The aim is to find the biaxial strain in the (0001) plane at which BiSbSe3 (R3m) has a mean nearest-neighbour distance of 2.861 Å (tolerance 0.001 Å). Calculations were run with PBE+D3(BJ) in the unnamed plane-wave code. The available settings are limited to -0.5, 0, +0.5 and +1 %.

Starting at 0 %, the value obtained is 2.865 Å.

The current value is too high, and stretching a crystal usually moves its atoms apart. The search therefore continued with -0.5 %, which produced 2.860 Å. As this is close enough to the target of 2.861 Å, no further runs were needed.